## Searching crystals of space group Pm for a wanted volume per atom

The question is which of 8 crystals of space group Pm has a volume per atom of 12.0 Å³, within 0.3 Å³. The volume per atom is calculated for one candidate at a time with r2SCAN in VASP.

Here is the mean atomic mass of each candidate, known beforehand.

<table>
<tr><th>candidate</th><th>mean atomic mass (u)</th></tr>
<tr><td>ZrTiSiGe</td><td>59.95</td></tr>
<tr><td>Mg3Zn5O8</td><td>32.99</td></tr>
<tr><td>Al2Ga2PN3</td><td>33.30</td></tr>
<tr><td>ZrRu3Si2Ge2</td><td>74.48</td></tr>
<tr><td>HfSi3Ge2N8</td><td>37.15</td></tr>
<tr><td>Cu3Ag9Sn4</td><td>102.27</td></tr>
<tr><td>Al5InSb2As4</td><td>66.08</td></tr>
<tr><td>MgZn3S4</td><td>43.59</td></tr>
</table>

The choice is guided by earlier results for crystals of space group Pm. In these, crystals with a higher mean atomic mass mostly also have a larger volume per atom.

1. ZrTiSiGe is calculated first and gives 16.8 Å³.
2. Too high, so I pick HfSi3Ge2N8, whose mean atomic mass is lower at 37.15 u. Its result is 12.0 Å³.

So this is the crystal that fits the target of 12.0 Å³. The search ends after two runs.